Screening crystals that contain copper for a target shear modulus

The search covers 13 crystals that contain copper, with the goal of a shear modulus of 45 GPa within 2 GPa. One candidate at a time is calculated with PET-MAD-S 1.6, run in UPET 0.3.1.

The table below gives the volume per atom of each candidate, taken from earlier calculations.

| candidate | volume per atom (Å³) |
|---|---|
| BaCu2AsP (I4mm) | 19.98 |
| CuAgHgSnSe4 (I-4) | 26.41 |
| Cu3AuPd2Sn6 (R3) | 19.93 |
| InCuAgAu (P4/mmm) | 16.93 |
| CuAg2Sn (P2_1/m) | 17.32 |
| Cu3Rh (Cu3Au type) | 12.16 |
| CuGeAsTe (R3m) | 24.71 |
| AlCuAg2 (I-4m2) | 15.08 |
| Ga2CuSbS2 (I-4m2) | 21.94 |
| Al5Cu (P-3m1) | 15.17 |
| Cu5Ag3 (I4/mmm) | 13.74 |
| Al6Cu3Pt (Pm) | 14.97 |
| CuSe (zinc blende) | 20.04 |

The search is guided by a trend seen in earlier results for crystals that contain copper, where a larger volume per atom mostly comes with a lower shear modulus. The first calculation, for Cu3AuPd2Sn6, yields a shear modulus of 25 GPa. To raise the value toward the target, we move to a smaller volume per atom with AlCuAg2, whose volume per atom is 15.08 Å³. Its result is 23 GPa. The calculation for AlCuAg2 did not follow the rule of thumb, as its result lies further from the target. The volume per atom is thus only a rough guide, and the search proceeds. As the result falls short of the target, we turn to a crystal with a smaller volume per atom, namely Cu3Rh (12.16 Å³), which yields 59 GPa. Joining the last two results with a straight line points to a volume per atom of about 13.30 Å³. Among those still untried, Cu5Ag3 (13.74 Å³) is nearest, and its result is 46 GPa. That value is close enough to the target of 45 GPa, so this crystal is the one sought.